This search goes through 8 crystals with the rock-salt structure to find one with a volume per atom of 29.7 Å³, within 0.6 Å³. The volume per atom is calculated for one candidate at a time, using PBEsol in CP2K. Known mean atomic mass of the candidates:

| candidate | mean atomic mass (u) |
|---|---|
| TiP | 39.4 |
| LiBr | 43.4 |
| LiF | 13.0 |
| LiI | 66.9 |
| VSi | 39.5 |
| LiCl | 21.2 |
| MoN | 55.0 |
| InTe | 121.2 |

In earlier results for crystals with the rock-salt structure, the crystals with a larger volume per atom were mostly the ones with a higher mean atomic mass, so we use the mean atomic mass to guide the search.

1. The first candidate, VSi, gives 14.2 Å³.
2. To bring the value up, we choose a crystal with a higher mean atomic mass, namely InTe (121.2 u). The result is 29.6 Å³.

The result falls inside the tolerance, so this crystal is the one we were after.